It is to be found which of 9 films that contain beryllium reaches an electron affinity of 0.426 eV to within 0.100 eV. For this, LDA calculations in GPAW are run on one candidate at a time. Before the values were calculated, the structures were relaxed with PBE. The following table lists the band gap of the candidates, taken from earlier calculations.

```
candidate	crystal structure	film	band gap (eV)
ZnBe3O4(010)	Amm2	6.8 Å	0.428
BeO(100)	P4_2/mnm	9.3 Å	6.546
Be3Se2O(11-20)	–	11 Å, O at the surface	3.139
BeSe(11-20)	–	11 Å, Se at the surface	4.159
ZnBeO2(11-20)	P3m1	5.9 Å	2.497
ZnBe3TeSe2S(010)	Cm	15.2 Å	1.689
Be3Se2S(11-20)	–	11 Å, S at the surface	4.260
BeCdHgTe3(11-20)	P3m1	8.9 Å	1.163
BeGeAsP(11-20)	R3m	3.8 Å	1.132
```

For films that contain beryllium, it is known from earlier results that a larger band gap mostly goes with a smaller electron affinity. Candidates are chosen with this in mind.

A first calculation was made for Be3Se2S(11-20), giving 1.839 eV. The last result lies above the target, which points to a crystal with a larger band gap. BeO(100), at 6.546 eV, produces 0.408 eV. The target of 0.426 eV is met by this crystal, so the search is ended here.